This part of the data set looks for a crystal among 13 crystals of space group P4/mmm whose formation energy is -2.642 eV/atom, to within 0.100 eV/atom. Candidates are calculated one after the other with SevenNet-0 in SevenNet. Earlier calculations give the mean nearest-neighbour distance of each candidate, and these values are listed in the following table.

<table>
<tr><th>candidate</th><th>mean nearest-neighbour distance (Å)</th></tr>
<tr><td>Sr2TiSnO6</td><td>2.15</td></tr>
<tr><td>SrCa6Si</td><td>3.50</td></tr>
<tr><td>Pb2SbF</td><td>2.80</td></tr>
<tr><td>Sr2ZrNbO6</td><td>2.22</td></tr>
<tr><td>Rb2Sn2O5</td><td>2.25</td></tr>
<tr><td>SrCa6Sn</td><td>3.59</td></tr>
<tr><td>Mn2FePd9</td><td>2.76</td></tr>
<tr><td>ZrHfGe2O6</td><td>2.22</td></tr>
<tr><td>BaSc2HfO6</td><td>2.15</td></tr>
<tr><td>LaSc2BiO6</td><td>2.20</td></tr>
<tr><td>SrCa6Ge</td><td>3.53</td></tr>
<tr><td>TaRhIr2</td><td>2.74</td></tr>
<tr><td>Ta4CoRu</td><td>2.58</td></tr>
</table>

The choice of candidates followed a trend seen in earlier results for crystals of space group P4/mmm, where a larger mean nearest-neighbour distance mostly comes with a higher formation energy.

1. The search begins with ZrHfGe2O6, and the calculation gives -2.070 eV/atom.
2. Since the value lies above the target, the search moves to a smaller mean nearest-neighbour distance and takes Sr2TiSnO6 (2.15 Å), which yields -2.698 eV/atom.

This crystal is the one that was looked for, and the search stopped here.